PdIrGe (P4/nmm): biaxial strain in the (100) plane for a specified mean nearest-neighbour distance

Task: find the biaxial strain in the (100) plane at which the mean nearest-neighbour distance of PdIrGe (P4/nmm) reaches 2.4191 Å, within 0.0010 Å. Calculations with r2SCAN in VASP 6.6.1 answer this. Only the following settings are available for runs: -1, 0, +1 and +2 %.

Run 1 is at 0 %: 2.4133 Å. Stretching a crystal usually moves its atoms apart. As the value is too low, +2 % is the next setting to try. It gives 2.4243 Å. A straight-line estimate gives about +1.1 %. The nearest setting, +1 %, yields 2.4193 Å. The result lies within the tolerance, and no further runs are needed.

For reference, the runs described above are tabulated below in chronological order.

```
strain (%)  mean nearest-neighbour distance (Å)
0                                        2.4133
2                                        2.4243
1                                        2.4193
```